# Searching crystals of space group Amm2 that contain oxygen for a wanted band gap

The task is to find, among 9 crystals of space group Amm2 that contain oxygen, a crystal with a band gap of 3.7 eV give or take 0.1 eV. We work through the candidates one by one, using HSE06 in Quantum ESPRESSO. For the geometry, we relied on structures that had already been relaxed with r2SCAN. The following table gives the known mean atomic mass for every candidate.

\begin{tabular}{lr}
\hline
candidate & mean atomic mass (u) \\
\hline
Ba3HfTi2O9 & 55.3 \\
KNbO3 & 36.0 \\
NaNbO3 & 32.8 \\
LiNbO3 & 29.6 \\
BaTiO3 & 46.6 \\
RbNbO3 & 45.3 \\
CrMoO6 & 30.5 \\
CsNbO3 & 54.8 \\
Sr2HfTiO6 & 49.8 \\
\hline
\end{tabular}

When choosing among crystals of space group Amm2 that contain oxygen, it helps that a higher mean atomic mass has mostly gone with a larger band gap in earlier results for such crystals. We let this guide the search.

The first candidate is Sr2HfTiO6, and its band gap comes out at 4.1 eV.

Too high. The next candidate should have a lower mean atomic mass, so we pick RbNbO3, with 45.3 u, and get 3.7 eV.

So this crystal is the one we were searching for, and we can stop here.